Finding the share of Ta replaced by Nb that gives Ta (bcc) a wanted density of states near the Fermi level

Question: at what share of Ta replaced by Nb is the density of states near the Fermi level of Ta (bcc) equal to 1.340 states/eV per atom, within 0.004 states/eV per atom? Method: PBE calculations with Quantum ESPRESSO. The choice is limited to 0, 25, 50 and 75 %, the only settings at which runs can be made.

The search begins at 50 %, which gives 1.376 states/eV per atom. The result lies above the target. A second run at 75 % shows which way to go: it gives 1.394 states/eV per atom. From the last two runs, a linear estimate puts the target at about 0 %. At 0 %, the nearest available setting, the result is 1.311 states/eV per atom. Draw a straight line through the last two results: it hits the target near 26 %. The nearest setting we can use is 25 %, and it gives 1.342 states/eV per atom. That is close enough to 1.340 states/eV per atom, so we stop.